## Finding the share of N replaced by P that gives BN (wurtzite) the wanted lattice parameter c

The question for this entry: at which share of N replaced by P does the lattice parameter c of BN (wurtzite) reach 4.793 Å, within 0.050 Å? We answer it with PET-OMAD-S calculations in UPET 0.3.1. The setup allows runs at 0, 25, 50, 75 and 100 % and at nothing in between.

At 25 % the result is 4.557 Å. Too low, but one point says nothing about the direction. A second run at 75 % gives 5.052 Å. The linear estimate from the two latest results is about 49 %. At 50 %, the nearest available setting, the result is 4.773 Å. The result lies within the tolerance, and we stop the search at this point.